The aim is to find the biaxial strain in the (001) plane at which AlGa2Sb2As (Imm2) has a minimum direct gap of 1.533 eV, to within 0.005 eV. Each trial setting is calculated with PBE0@PBE using GPAW. All calculations start from structures previously relaxed with r2SCAN. Runs are available at -3, -2, -1 and 0 % and at no other settings.

The search opens with a run at 0 %, which gives 1.493 eV. With the starting setting at the edge of what is available and its result below the target, the search can only proceed in one direction. It moves to -2 %, where the calculation returns 1.569 eV. Fitting a straight line through the last two runs, we expect the target near -1.1 %. The closest setting available is -1 %, and there the result is 1.534 eV. The result is close enough to the target of 1.533 eV, and no further runs are needed.

Each of the runs above appears in the table below, in the order it was made.

```
strain (%),minimum direct gap (eV)
0,1.493
-2,1.569
-1,1.534
```